# Finding the share of Ga replaced by Al that gives GaCuS2 (R-3m) a chosen lattice parameter c

For GaCuS2 (R-3m), the lattice parameter c should reach 20.4217 Å, within 0.0050 Å. The share of Ga replaced by Al needed is found with PET-OMAD-S in UPET 0.3.1. The choice is limited to 0, 33.3, 66.7 and 100 %, since runs are possible only there.

Starting at 66.7 %, the value is 20.4058 Å. This is too low, and one run does not show which way to go, so a second run follows at 0 %. It gives 20.4524 Å.

A straight line through the last two runs reaches the target at about 44 %. The nearest available setting, 33.3 %, gives 20.4308 Å. The target of 20.4217 Å falls between the results for the adjacent settings 33.3 % and 66.7 %, and neither is within the tolerance. Interpolation gives about 45 %. Of the settings available, 33.3 % is closest, with 20.4308 Å.